### Finding the biaxial strain in the (010) plane for a target Fermi velocity in Zn2NiCu (Pmmm)

The goal is the biaxial strain in the (010) plane at which Zn2NiCu (Pmmm) has a Fermi velocity of 6.65 ×10⁵ m/s, to within 0.01 ×10⁵ m/s. Runs use PBEsol in Elk 10.4.9. All calculations start from structures relaxed with PBE. Only the settings -2.4, -1.2, 0, +1.2 and +2.4 % are available for runs.

We start at -2.4 % and obtain 6.41 ×10⁵ m/s. -1.2 % is tried next and gives 6.42 ×10⁵ m/s. It was the only direction left, because the first run used an extreme setting and its value was too low. Still short of the target, so we continue in the same direction to 0 % and get 6.54 ×10⁵ m/s.

A straight line through the last two runs reaches the target at about +1.1 %. The nearest available setting is +1.2 %, which gives 6.62 ×10⁵ m/s. Not far enough yet. Going further, to +2.4 %, gives 6.66 ×10⁵ m/s. That is close enough to the target of 6.65 ×10⁵ m/s, and no further runs are needed.

For reference, the runs described above are listed here in order of execution.

\begin{tabular}{lr}
\hline
strain (\%) & mean Fermi velocity (×10⁵ m/s) \\
\hline
-2.4 & 6.41 \\
-1.2 & 6.42 \\
0 & 6.54 \\
1.2 & 6.62 \\
2.4 & 6.66 \\
\hline
\end{tabular}